One candidate at a time, PBEsol runs in VASP look for a crystal among 10 films that contain nickel with a density of states near the Fermi level of 1.6 states/eV per atom, within 0.1 states/eV per atom. The table lists the mean nearest-neighbour distance of each candidate, as known from earlier calculations.

```
candidate      crystal structure                     film  mean nearest-neighbour distance (Å)
CoNiSi4(001)                C2/m                    6.4 Å                               2.2819
NiCu5(100)                  C2/m                   11.3 Å                               2.4560
NiSi2(111)                     –  12 Å, Si at the surface                               2.3119
CoNiGe2(010)              Pmn2_1                   10.6 Å                               2.3331
La2Ni3(110)                 Cmce                    4.4 Å                               2.5348
ZnNi(110)                 P4/mmm                    3.8 Å                               2.4192
NiTe2(10-10)           CdI2 type                   10.0 Å                               2.5036
NiPd3(001)                  C2/c                    4.4 Å                               2.5487
NaNiO2(100)                 C2/m                   10.1 Å                               1.9702
Ni2PtSi3(001)                  –   8 Å, Pt at the surface                               2.2872
```

For films that contain nickel, earlier results suggest that the density of states near the Fermi level is mostly higher where the mean nearest-neighbour distance is larger, so the choice follows the mean nearest-neighbour distance. First candidate: NaNiO2(100), with a density of states near the Fermi level of 0.2 states/eV per atom. The result is too low. Next comes NiPd3(001), whose mean nearest-neighbour distance is larger (2.5487 Å). It gives 1.6 states/eV per atom. With this result the search has found its crystal, after two runs.